The task is to find the strain along [1-100] under uniaxial stress at which SiO2 (P6_422) has a band gap of 5.45 eV, to within 0.01 eV. Each run uses PBE in VASP 6.6.1. Runs can only be done at 0, +1.5, +3 and +4.5 %. Nothing in between is available.

At 0 %, the first calculation yields 5.54 eV.

With the first run at an extreme setting giving too high a value, there was only one way to go, and +3 % was run next, giving 5.45 eV. The target of 5.45 eV is met within the tolerance, and the search finishes after two runs.